# On locating a prescribed change in volume per atom among cadmium-doped crystals

The aim is to identify, among 12 cadmium-doped crystals, one with a change in volume per atom of -1.386 % within 0.100 %. The candidates are calculated one after the other with PBEsol in VASP 6.6.1. For each candidate, the distance to the site's neighbours has already been calculated. The values are given below.

| candidate | crystal structure | defect | mean distance to neighbours (Å) |
|---|---|---|---|
| Nb3In | Pm-3n | Cd-doped, cell of 32 atoms | 2.9378 |
| TiPd2WSi4 | P4/mmm | Cd-doped, cell of 32 atoms | 2.8873 |
| Al3AsP2 | C222 | Cd-doped, cell of 24 atoms | 2.5433 |
| Zn2TeSe | P-4m2 | Cd-doped, cell of 32 atoms | 2.6941 |
| AlN | zinc blende | Cd-doped, cell of 32 atoms | 2.1672 |
| Cu2HgSnS4 | I-42m | Cd-doped, cell of 32 atoms | 2.5295 |
| Li2CoNiO4 | Imma | Cd-doped, cell of 32 atoms | 2.2057 |
| Al2Ga2AsP3 | Fmm2 | Cd-doped, cell of 32 atoms | 2.5220 |
| Ba2ZnSb2 | Ibam | Cd-doped, cell of 30 atoms | 2.8643 |
| Sb | R-3m | Cd-doped, cell of 32 atoms | 3.0593 |
| AlGa3In2SbAs5 | Cm | Cd-doped, cell of 36 atoms | 2.6587 |
| Au5Sb | R32 | Cd-doped, cell of 24 atoms | 2.9123 |

In earlier results for cadmium-doped crystals, the change in volume per atom mostly falls as the distance to the site's neighbours rises, a larger distance to the site's neighbours going with a smaller change in volume per atom. This trend guides the selection. As the first candidate, Cd-doped Al2Ga2AsP3 is taken. Its change in volume per atom comes out as 1.103 %. This result is too high, so a crystal with a larger distance to the site's neighbours is taken next: Cd-doped Au5Sb, with a distance to the site's neighbours of 2.9123 Å. It gives -1.442 %. The result lies within the tolerance of the target, so this is the crystal that was looked for, and the search is concluded after two runs.